Here 12 crystals of space group Cm are screened for a Debye temperature of 518.2 K, within 20.0 K. The Debye temperature of each candidate is computed separately with PET-OMat-S in UPET.

The volume per atom of each candidate is known from earlier calculations. The following table lists these values.

| candidate | volume per atom (Å³) |
|---|---|
| GeSnAsP | 22.00 |
| Al2InB3SbAs5 | 20.27 |
| FeCo2NiB2 | 8.77 |
| Ge2PbTe2Se | 29.70 |
| In2CdSnAs3P | 28.77 |
| Al3Ga3AsN5 | 12.76 |
| Si2Ge7Sn3 | 26.17 |
| Al2GaIn3N6 | 13.47 |
| TaNb2Co3 | 14.42 |
| Ga4In2AsN5 | 14.84 |
| In4AsP3 | 27.22 |
| Pd3Sn2Sb2 | 21.53 |

Within crystals of space group Cm, earlier results show a trend. Those whose volume per atom is larger mostly have a Debye temperature that is lower. This trend guides which candidate is taken next.

The first candidate, Ge2PbTe2Se, gives 163.9 K.

Being below the target, this calls for a candidate with a smaller volume per atom. Al2GaIn3N6, at 13.47 Å³, gives 519.1 K.

With this result, the target of 518.2 K is met within the tolerance. The crystal sought has thus been found.